# Search over biaxial strain in the (110) plane for a given mean nearest-neighbour distance of Al2BAs3 (I-4m2)

The aim is to find the biaxial strain in the (110) plane at which the mean nearest-neighbour distance of Al2BAs3 (I-4m2) reaches 2.2727 Å, to within 0.0006 Å. This is answered with LDA calculations in Quantum ESPRESSO 7.5. The available runs are restricted to -1.5, -1, -0.5 and 0 %.

The search begins at −0.5 %, where the value is 2.2800 Å. It is known that stretching a crystal usually moves its atoms apart. With the present value too high, the search therefore moves to −1.5 %, which returns 2.2723 Å. The result is within tolerance, which concludes the search. Interpolation between the results puts the setting for exactly 2.2727 Å at approximately −1.448 %.